The goal is a density of 5.3 g/cm³, within 0.2 g/cm³, among 14 crystals that contain ruthenium. We calculate candidates one by one with PET-OMat-S in UPET 0.3.1.

For each candidate we already know the mean atomic mass, as listed below.

| candidate | structure | mean atomic mass (u) |
|---|---|---|
| Al4CoPtRu2 | P4/mmm | 71 |
| ScZrNi3Ru3 | P-4m2 | 77 |
| RuBiO3 | R3m | 72 |
| V2IrRuO6 | R3 | 49 |
| Pt4RuMoSi6 | Pm | 95 |
| CaRuO3 | cubic perovskite | 38 |
| NiRu | P4/nmm | 80 |
| ZrRuSi2 | Pmn2_1 | 62 |
| RuWO5 | Amm2 | 52 |
| Ir3RuSi8 | Cmmm | 75 |
| Ni2PdRuGe4 | Pm | 77 |
| Ni5Ru3Si2Ge2 | P3m1 | 67 |
| Zr2NbRu3Si3 | Amm2 | 74 |
| Al2Ru | I4/mmm | 52 |

For crystals that contain ruthenium, earlier results link a higher mean atomic mass to a higher density in most cases, and we pick candidates accordingly. We begin with Al2Ru and obtain a density of 6.1 g/cm³. We need a lower result, so we take V2IrRuO6, with a lower mean atomic mass of 49 u. The calculation gives 7.6 g/cm³. Contrary to the rule of thumb, the value for V2IrRuO6 lies further off, so the mean atomic mass is not the whole story. Since the value is too high, we try CaRuO3, which has a lower mean atomic mass (38 u). It gives 5.2 g/cm³. So this crystal is the one we look for, found after three runs.